The question is which of 13 crystals that contain scandium has a Debye temperature within 20.00 K of 619.71 K. PET-OMAD-S calculations in UPET are done for one candidate at a time.

The following table gives the known mean atomic mass of every candidate.

| candidate | structure | mean atomic mass (u) |
|---|---|---|
| ScPdSi | Pnma | 59.8 |
| Sc4Cu3Ru | Im-3m | 58.9 |
| YSc2InN4 | R3m | 43.7 |
| YScN2 | Pmmn | 40.5 |
| ScTi | Pmma | 46.4 |
| ScAl2N3 | I-4m2 | 23.5 |
| YScCu2 | P4/mmm | 65.2 |
| LaSc6AlN8 | C2/m | 34.2 |
| Y2ScInN4 | Cm | 49.2 |
| Y2Sc2InN5 | C2/m | 45.3 |
| Y3Sc4N7 | Cm | 38.9 |
| ScTaMo2 | P2/m | 104.5 |
| Y3ScPt4Sb4 | P-43m | 131.6 |

The choice was guided by earlier results for crystals that contain scandium, in which a higher mean atomic mass mostly comes with a lower Debye temperature.

The search begins with YScN2, which gives 710.97 K.

The value exceeds the target. Next is ScPdSi, whose mean atomic mass is higher, at 59.8 u. The result is 424.75 K.

From the last two results, a linear estimate gives roughly 46.7 u for the mean atomic mass. The candidate left that comes nearest is ScTi (46.4 u). It gives 318.39 K.

The rule of thumb fails for ScTi, whose result is further from the target. So the mean atomic mass is not the only relevant quantity. Since the value is too low, the next candidate should have a lower mean atomic mass. YSc2InN4 (43.7 u) is chosen and gives 624.33 K.

This crystal is therefore the one that was looked for.